## Screening of crystals that contain cadmium for a target effective hole mass

Calculations with PBE+rVV10L in VASP 6.6.1 were run one candidate at a time to find which of 9 crystals that contain cadmium gives an effective hole mass of 0.8 mₑ within 0.1 mₑ. The crystal structures had been relaxed with PBEsol beforehand.

The table below records the minimum direct gap of each candidate, as obtained in earlier calculations.

| candidate | structure | minimum direct gap (eV) |
|---|---|---|
| RbYCdAs2 | Cmc2_1 | 0.852 |
| Cd2SiGeO6 | R-3 | 1.859 |
| HfCd2GeO6 | R3 | 2.158 |
| Cd2WGeO6 | R3 | 1.559 |
| ZnCd5Se3S3 | P3m1 | 0.618 |
| MgCd5Se3S3 | P3m1 | 0.740 |
| BeCd5Se3S3 | P3m1 | 0.645 |
| CdPbSeS | R3m | 1.554 |
| BeCdSeS | R3m | 1.113 |

The candidates were ordered using a trend found in earlier results for crystals that contain cadmium: those with a larger minimum direct gap mostly had a larger effective hole mass.

1. The initial candidate, MgCd5Se3S3, yielded an effective hole mass of 0.3 mₑ.
2. Too low. The next candidate, BeCdSeS, had a larger minimum direct gap (1.113 eV) and gave 0.3 mₑ.
3. The value was below the target. CdPbSeS followed, with a larger minimum direct gap of 1.554 eV, and yielded 0.8 mₑ.

This crystal satisfied the criterion, and the search was closed.